## Finding the strain along [100] under uniaxial stress that gives HfTiO4 (P2_1) a chosen transverse strain

For HfTiO4 (P2_1), which strain along [100] under uniaxial stress gives a transverse strain of 0.24 %? Within 0.02 % is close enough. Calculations with PBE in VASP 6.6.1 will tell. Calculations can be run at -1, -0.5, +0.5 and +1 %, and at no other setting.

A first calculation at +0.5 % gives -0.12 %. So far the value is too low. Since a crystal that is stretched in one direction usually shrinks across it, the search moves to -1 %. The result is 0.24 %. That lies within the tolerance. The search is complete after two runs.